Target density: 5.141 g/cm³, within 0.200 g/cm³. Candidates: 9 crystals that contain ruthenium. Calculated one by one, MACE-MPA-0, MACE 0.3.16.

Each candidate's mean atomic mass is already available. Here it is.

```
candidate  structure  mean atomic mass (u)
Sc2AlRuO6       I4/m                    31
Sc2Ru2AsP        P-6                    66
RuSe2           Pa-3                    86
AlAgPtRu2       I4mm                   106
Ru2SnPbO6     P4/mmm                    62
CoRu2Mo        P-6m2                    89
NiAgRu6        P-6m2                    97
TiRuSi2       Pmn2_1                    51
La2AlRuO6       C2/m                    50
```

For crystals that contain ruthenium, a higher mean atomic mass mostly goes with a higher density. That is from earlier results. We use it to pick the next candidate. First candidate: CoRu2Mo. Density: 10.920 g/cm³. Over target, so lower mean atomic mass next. Candidate Sc2AlRuO6, mean atomic mass 31 u. Result: 5.040 g/cm³. This is the crystal we were looking for. The search ends.